Task: find the biaxial strain in the (001) plane at which the maximum zone-centre phonon frequency without LO shift of SiSn (C2/c) reaches 524.9 cm⁻¹, within 0.9 cm⁻¹. Calculations use GFN1-xTB in tblite. The run grid is fixed at -1, -0.5, 0, +0.5 and +1 %. Points between these settings cannot be run.

Start at 0 %. Result: 517.2 cm⁻¹.

Below target. We try +1 % to learn which way to move. It gives 508.3 cm⁻¹.

The last two points, joined by a straight line, hit the target near -0.87 %. Next run: -1 %. Result: 525.5 cm⁻¹.

The result is close enough to 524.9 cm⁻¹. The search ends here, after three runs.

The runs above are summarized in the table below, oldest first.

| strain (%) | max. phonon at Γ, no LO shift (cm⁻¹) |
|---|---|
| 0 | 517.2 |
| 1 | 508.3 |
| -1 | 525.5 |